The question is at which biaxial strain in the (111) plane the minimum direct gap of K2SiF6 (Fm-3m) reaches 8.206 eV, within 0.006 eV. Calculations with PBE in GPAW 26.7.0 provide the answer. All calculations start from geometries that had been relaxed with LDA. Only the settings -1, -0.5, 0, +0.5 and +1 % can be examined, as the runs are restricted to these values.

At 0 %, the initial run yields 8.162 eV. The value is too low, but the direction of the required change is not yet known. A calculation at -0.5 % gives 8.190 eV. From the last two runs, a linear estimate puts the target at roughly -0.79 %. The closest setting that can be used is -1 %, where the value is 8.218 eV. Although the target of 8.206 eV lies between the values obtained at the neighbouring settings -1 % and -0.5 %, neither value is within the tolerance, so the search found no setting. The nearest result, 8.218 eV, belongs to -1 %, and interpolating along a straight line gives about -0.79 % as the point where the target would be reached.